This section describes a search: at which biaxial strain in its plane does the mean nearest-neighbour distance of Bi3Sb3Te6SeS2 (single layer) come to 2.903 Å, within 0.001 Å? The calculations were done with PBEsol, using GPAW 26.7.0. The choice is limited to -1.6, -0.8, 0, +0.8 and +1.6 %. Runs at other settings are not possible.

The search begins at 0 %, with a result of 2.915 Å.

The result so far is too high, and stretching a crystal usually moves its atoms apart. On that basis the search continues with −1.6 %, which returns 2.903 Å.

That is close enough to the target of 2.903 Å, and the search stops after two runs.